Selecting from films with (100) faces that contain molybdenum by density of states near the Fermi level

Among 10 films with (100) faces that contain molybdenum, we look for a density of states near the Fermi level of 0.96 states/eV per atom within 0.02 states/eV per atom, computing each candidate with PBE in CP2K 2026.2.

We take the mean nearest-neighbour distance of each candidate from earlier calculations and collect it in the table below.

\begin{tabular}{lrrr}
\hline
candidate & crystal structure & film & mean nearest-neighbour distance (Å) \\
\hline
MoSiGe(100) & Cmmm & 9.3 Å & 2.5798 \\
Al2WMoSi2(100) & – & 8 Å, Al at the surface & 2.6050 \\
Nb3Mo4(100) & C2/m & 10.1 Å & 2.6778 \\
WMoSi4(100) & – & 8 Å, Si at the surface & 2.5440 \\
Nb2WMo2(100) & – & 13 Å, W at the surface & 2.6595 \\
CoMo2S4(100) & C2/m & 11.3 Å & 2.2818 \\
PtMo(100) & Pmma & 9.0 Å & 2.6841 \\
Nb2ReMo2(100) & – & 13 Å, Re at the surface & 2.6316 \\
TaMoN(100) & P4/nmm & 7.7 Å & 2.1099 \\
WMoSi2Ge2(100) & – & 8 Å, Ge at the surface & 2.6274 \\
\hline
\end{tabular}

Among films with (100) faces that contain molybdenum, a larger mean nearest-neighbour distance mostly goes with a higher density of states near the Fermi level, according to earlier results. We use this to pick the next candidate.

For TaMoN(100), the first candidate, we obtain a density of states near the Fermi level of 0.67 states/eV per atom. To raise the result, we pick MoSiGe(100), whose mean nearest-neighbour distance is larger at 2.5798 Å. The calculation gives 0.56 states/eV per atom. The result for MoSiGe(100) moves away from the target, against the rule of thumb. The mean nearest-neighbour distance is not all that counts. We continue the search. To raise the result, we pick PtMo(100), whose mean nearest-neighbour distance is larger at 2.6841 Å. The calculation gives 0.95 states/eV per atom. This crystal is the one the search looks for, and the search ends after three runs.